## Finding the biaxial strain in the (001) plane that gives Mg2ZnCdSeS3 (Cm) the strain normal to the plane we want

Suppose we want the strain normal to the plane of Mg2ZnCdSeS3 (Cm) to be 2.2 %, give or take 0.3 %. What biaxial strain in the (001) plane is needed? Calculations with SevenNet-0+D3(BJ), using SevenNet 0.13.0, will tell us. Only the following settings are available for the runs: -2.4, -1.2, +1.2 and +2.4 %.

Starting at −1.2 %, we obtain 1.6 %. At the moment the value is too low. It helps to recall that a crystal that is stretched in a plane usually gets thinner across it. Following this, we choose −2.4 %, and the result is 3.3 %. Between the neighbouring settings −2.4 % and −1.2 %, the result passes the target of 2.2 %, yet neither lands within the tolerance. The search therefore ends without a match. The nearest result is 1.6 %, for −1.2 %, and interpolating in a straight line puts the target at about −1.6 %.